We look for the strain along [0001] under uniaxial stress at which Ga2In2AsP3 (R3m) has a mean nearest-neighbour distance of 2.4619 Å, within 0.0010 Å, using PBEsol in VASP. Runs are possible only at the following settings: 0, +1, +2 and +3 %.

Our first run is at +1 %. It yields 2.4537 Å. The value so far is too low. Since stretching a crystal usually moves its atoms apart, the next run uses +2 %, which gives 2.4617 Å. This is within the tolerance, so the search ends here.